Here the question is which of 12 single layers reaches an in-plane Young's modulus of 41 N/m, give or take 4 N/m. The in-plane Young's modulus is computed for one candidate at a time, with PBE+D4 in CP2K. The table below gives the mean nearest-neighbour distance for each candidate, taken from earlier calculations.

| candidate | mean nearest-neighbour distance (Å) |
|---|---|
| InS | 2.54 |
| BP | 1.85 |
| GaTlSeS | 2.54 |
| BN | 1.45 |
| In2SeS | 2.60 |
| BiSbTe2Se | 2.99 |
| AlBP2 | 1.96 |
| InSe | 2.67 |
| InTe | 2.82 |
| AlN | 1.79 |
| Al2SeS | 2.38 |
| GaInSeS | 2.52 |

For single layers, earlier results suggest that the in-plane Young's modulus is mostly lower where the mean nearest-neighbour distance is larger. We use this as a guide.

We start with InS, which gives 55 N/m. The result lies above the target, so we pick InSe, whose mean nearest-neighbour distance of 2.67 Å is larger. Its result is 50 N/m. From a straight line through the two most recent results, the target corresponds to a mean nearest-neighbour distance of about 2.90 Å. The closest remaining crystal is InTe (2.82 Å), with a result of 44 N/m. The result is within the tolerance, so this is the crystal we were looking for.